# Finding the biaxial strain in the (001) plane that gives MgO2 (Pa-3) the wanted maximum zone-centre phonon frequency without LO shift

For MgO2 (Pa-3), we search for the biaxial strain in the (001) plane that gives a maximum zone-centre phonon frequency without LO shift of 914 cm⁻¹, with a tolerance of 1 cm⁻¹. The calculations use PBEsol in VASP. The settings we are able to run are -1.5, -1, -0.5 and 0 %, and no others.

The first setting is 0 %, which gives 906 cm⁻¹.
The first run used the setting at one end of the range, and its result was too low. That leaves only the settings on one side, so the next run uses -0.5 %, which gives 910 cm⁻¹.
A linear estimate from the last two runs points to about -1.00 %. We take -1 %, the closest available setting, and get 913 cm⁻¹.
That is close enough to 914 cm⁻¹, and the search ends after three runs.